**Looking through crystals of four elements for a given effective electron mass**

We're looking among 10 crystals of four elements for one with an effective electron mass of 0.59 mₑ, give or take 0.02 mₑ. Each candidate is calculated with WC in SIESTA, one after the other.

From earlier calculations, we already know the band gap of each candidate:

| candidate | band gap (eV) |
|---|---|
| Zn4TeSe2S (Pmm2) | 0.9 |
| Al2CuAuSe4 (I-4) | 0.7 |
| CaMgHN (I-4m2) | 1.3 |
| Ga3CuP2Se2 (P-4m2) | 0.4 |
| Ba2ZnB2O6 (R-3m) | 3.7 |
| KYHf2S6 (Amm2) | 0.5 |
| KLaZr2O6 (Amm2) | 3.0 |
| BaSrZr2O6 (Amm2) | 3.1 |
| Zn3Be2Se2S3 (R3m) | 2.2 |
| AlCuNF (P3m1) | 0.9 |

So for crystals of four elements, the earlier results suggest a rule: when the band gap is larger, the effective electron mass is mostly larger too. We use that to pick candidates.

For the first run we take KYHf2S6 and get 0.44 mₑ.

The result is below the target, so we pick a crystal with a larger band gap, namely CaMgHN at 1.3 eV, and get 0.41 mₑ.

Against what the rule of thumb suggests, CaMgHN takes us further from the target, which shows the band gap isn't the whole story. Since that's too low, we look for a larger band gap. For KLaZr2O6 the band gap is 3.0 eV, and the result is 0.60 mₑ.

This result falls within the tolerance, which makes this crystal the one being looked for.